Among 12 crystals that contain nitrogen, we looked for a mean nearest-neighbour distance of 1.62 Å to within 0.02 Å, calculating one candidate at a time with PET-OMAD-S in UPET 0.3.1. The mean atomic mass was already known for every candidate and is listed below.

```
candidate  structure  mean atomic mass (u)
Al7InN8           Cm                    26
Al6GaBN8          Cm                    22
V3B3N8           P-6                    21
Zr5Hf3N8       P-6m2                    69
Sc7InN8         Cmmm                    34
Si4GeCN8         R3m                    22
Y2GaBN4         P3m1                    39
AlIn3N4         P3m1                    53
HfNbCN          P3m1                    74
TaV2MoCN3       P3m1                    54
Sc4GaN5       I4/mmm                    32
Hf2WMoN4        C2/m                    87
```

Among crystals that contain nitrogen, a higher mean atomic mass had mostly gone with a larger mean nearest-neighbour distance in earlier results, and we chose candidates accordingly. A first calculation for Sc7InN8 gave 2.21 Å. The value was above the target. We moved to a lower mean atomic mass and took V3B3N8 (21 u), which gave 1.63 Å. This crystal met 1.62 Å, which ended the search after two runs.